Tuning the density of Sr2ZrSnO6 (I4/m) by biaxial strain in the (001) plane

Calculations (PET-MAD-S 1.6, UPET) are used to find at which biaxial strain in the (001) plane the density of Sr2ZrSnO6 (I4/m) equals 5.772 g/cm³, to within 0.010 g/cm³. Only the settings 0, +0.75, +1.5 and +2.25 % are available for calculation.

The first run is made at +2.25 %. Result: 5.684 g/cm³. Because stretching a crystal usually lowers its density, and the value obtained so far is too low, the search was moved to +0.75 %. This run gave 5.811 g/cm³. The last two runs, joined by a straight line, put the target near +1.21 %. At +1.5 %, the nearest available setting, 5.748 g/cm³ is obtained. The results for the neighbouring settings +0.75 % and +1.5 % enclose the target of 5.772 g/cm³, but neither lies within the tolerance, so no suitable setting was found. The nearer of the two is +1.5 %, which gave 5.748 g/cm³. Interpolating linearly, the target is reached at about +1.21 %.